Among 11 crystals of space group Imm2, a crystal is sought whose shear modulus is 175 GPa, within 6 GPa. Each candidate is calculated in turn with PBE, using Quantum ESPRESSO 7.5. From earlier calculations, the candidates have the following values of mean nearest-neighbour distance.

```
candidate  mean nearest-neighbour distance (Å)
Al3As2P                                   2.42
AlGa2As3                                  2.48
Nb2AsP                                    2.57
Zn3Te2Se                                  2.55
AlGa2As2P                                 2.42
Ge2N2O                                    1.81
AlGa2Sb3                                  2.69
MgCd2Te2S                                 2.69
Mg3Se2S                                   2.51
Al2B3PN4                                  1.76
TaNbN2                                    2.23
```

For crystals of space group Imm2, previous results indicate that the shear modulus is mostly lower where the mean nearest-neighbour distance is larger. Candidates are chosen accordingly.

For the first candidate, Al3As2P, the shear modulus is found to be 42 GPa. The value lies below the target. The next candidate has a smaller mean nearest-neighbour distance: Ge2N2O, at 1.81 Å, which gives 54 GPa. The result falls short of the target, so the search turns to a smaller mean nearest-neighbour distance. With Al2B3PN4, whose mean nearest-neighbour distance is 1.76 Å, the value is 171 GPa. The crystal therefore meets the requirement, and the search stops after three runs.